I search for the biaxial strain in the (0001) plane that gives BN (wurtzite) a volume per atom of 5.805 Å³ (tolerance 0.010 Å³), calculating with PBEsol in VASP. Runs are possible at -2.25, -1.5, -0.75 and 0 % only, so I have to work with those points.

I start at 0 %, which gives 5.882 Å³. Stretching a crystal usually gives it more volume. With the current value too high, that points me to -0.75 %, and the run there gives 5.800 Å³.

This is close enough to 5.805 Å³, and the search ends. For exactly 5.805 Å³, interpolation between the runs gives a setting of about -0.704 %.